# Tuning the mean nearest-neighbour distance of YPtBi (half-Heusler) through the strain along [001] under uniaxial stress

For YPtBi (half-Heusler), we look for the strain along [001] under uniaxial stress that brings the mean nearest-neighbour distance to 2.878 Å, allowing a tolerance of 0.001 Å. Each run is a PBEsol calculation in VASP. We are restricted here to a fixed set of settings, namely -0.8, 0, +0.8 and +1.6 %.

We start with −0.8 % and obtain 2.876 Å.

The result is too low. Physics helps with the next choice here: stretching a crystal usually moves its atoms apart. Following this, we move to +0.8 %, which gives 2.882 Å.

A linear estimate from the last two runs points to about −0.27 %. The nearest setting we can use is 0 %, and it gives 2.879 Å.

With this, the target of 2.878 Å is met within the tolerance, and we stop.